**Candidates among crystals that contain aluminium for a required effective electron mass**

An effective electron mass of 0.38 mₑ, to within 0.01 mₑ, is sought among 9 crystals that contain aluminium. One candidate at a time is calculated with PBE+D3 in CP2K. The table below lists the candidates together with their band gap, as obtained in earlier calculations.

| candidate | structure | band gap (eV) |
|---|---|---|
| Al2In3As4P | R3m | 0.31 |
| AlGa6InAs6P2 | Cm | 0.39 |
| GaAlP2 | P-4m2 | 1.64 |
| AlGa2As3 | Imm2 | 0.76 |
| AlInO3 | R3c | 2.25 |
| Al4SbAsP2 | Pmm2 | 0.60 |
| AlGaH6 | Imma | 1.15 |
| Al3Ga4As6P | I-4m2 | 0.92 |
| Al3SbAs2 | I-4m2 | 1.14 |

In earlier results for crystals that contain aluminium, the band gap and the effective electron mass mostly rise together: a larger band gap is accompanied by a larger effective electron mass. The choice of candidates follows this trend.

The first candidate is Al4SbAsP2, and its effective electron mass comes out as 0.27 mₑ. Too low a value calls for a larger band gap, and Al3Ga4As6P, with 0.92 eV, is calculated next, yielding 0.07 mₑ. Contrary to the rule of thumb, the result for Al3Ga4As6P moved away from the target. The band gap is therefore not a sufficient guide, and the search is continued. As the value lies below the target, GaAlP2 is selected, having a larger band gap of 1.64 eV. It gives 0.45 mₑ. Since the result is too high, a smaller band gap is required. The candidate AlGaH6 (1.15 eV) gives 0.38 mₑ. This is the crystal that was sought, and the search ends after four runs.